Here, 12 crystals that contain tantalum are candidates for a maximum zone-centre phonon frequency without LO shift of 886 cm⁻¹, with a tolerance of 20 cm⁻¹. Their maximum zone-centre phonon frequencies without LO shift are calculated singly with PBEsol, run in VASP 6.6.1, until one fits. The following table gives the mean nearest-neighbour distance for every candidate, taken from earlier calculations.

```
candidate  structure  mean nearest-neighbour distance (Å)
TaAlNi2      Heusler                                 2.56
Ta2WMoP4        Pmm2                                 2.47
TaAlPb2O6     P4/mmm                                 2.08
CsLiTa2O6      Fm-3m                                 2.18
Ta2Rh         I4/mcm                                 2.65
TaSbO5          Amm2                                 1.93
Ta3B2         P4/mbm                                 2.23
TaCr2       P6_3/mmc                                 2.53
K2TaNbO6        Pmm2                                 2.11
ZrTaSi          Ima2                                 2.65
Ba2ScTaO6       Pmm2                                 2.16
TiTaRuW        F-43m                                 2.71
```

In crystals that contain tantalum, as earlier calculations show, a larger mean nearest-neighbour distance mostly coincides with a lower maximum zone-centre phonon frequency without LO shift. The search takes this tendency as its guide.

For Ta3B2, the first crystal examined, the result is 623 cm⁻¹. Since the value is too low, the next candidate should have a smaller mean nearest-neighbour distance. TaSbO5, with 1.93 Å, gives 885 cm⁻¹. This is the crystal the search was meant to find, and it took two runs to reach it.